## Tuning the lattice parameter a of InSb3Te3Se3 (single layer) by share of Te replaced by S

The aim is to find the share of Te replaced by S at which the lattice parameter a of InSb3Te3Se3 (single layer) reaches 4.0935 Å, within 0.0080 Å. Calculations with PBEsol in VASP answer this. Runs were possible only at the settings 0, 16.7, 66.7, 83.3 and 100 %.

The starting point is 100 %. It gives 3.9048 Å. Since the first setting lies at one end of the range, a result that is too low leaves only one side open. The search moves to 66.7 %. This run gives 3.9611 Å. The direction was right, but the step was too small. A run at 16.7 % goes further and yields 4.0793 Å. The last step went the right way but not far enough. The next run is at 0 %, further on. It gives 4.1182 Å. The search ends without a match. The target of 4.0935 Å lies between the results for 0 % and 16.7 %. Neither result is within the tolerance. The best available setting is 16.7 %, which gives 4.0793 Å. Linear interpolation places the target near 11 %.